Goal: among 11 crystals of space group Pmmm that contain oxygen, find one with a longitudinal speed of sound of 7.32 km/s (tolerance 0.05 km/s). Each candidate is calculated separately in UPET at the PET-OMat-S level. The table below gives the mean nearest-neighbour distance of the candidates as found in earlier calculations.

| candidate | mean nearest-neighbour distance (Å) |
|---|---|
| TiTaO4 | 2.004 |
| HfNb2VO8 | 2.044 |
| WSi2GeO8 | 1.849 |
| Ti2TaRuO8 | 1.981 |
| HfTi2TaO8 | 2.012 |
| TiTa2NbO8 | 2.012 |
| Ti2TaIrO8 | 1.983 |
| KHf2FeO6 | 2.067 |
| HfSi2GeO8 | 1.861 |
| Hf2TiTaO8 | 2.037 |
| Ti2TaVO8 | 1.974 |

For crystals of space group Pmmm that contain oxygen, earlier results link a larger mean nearest-neighbour distance with a lower longitudinal speed of sound in most cases. Candidates are picked with this in mind.

The first calculation, for Hf2TiTaO8, gives 6.52 km/s. The result is below target. Next comes Ti2TaRuO8, whose mean nearest-neighbour distance is smaller at 1.981 Å, and it gives 7.32 km/s. This crystal fits the target, and the search ends after two runs.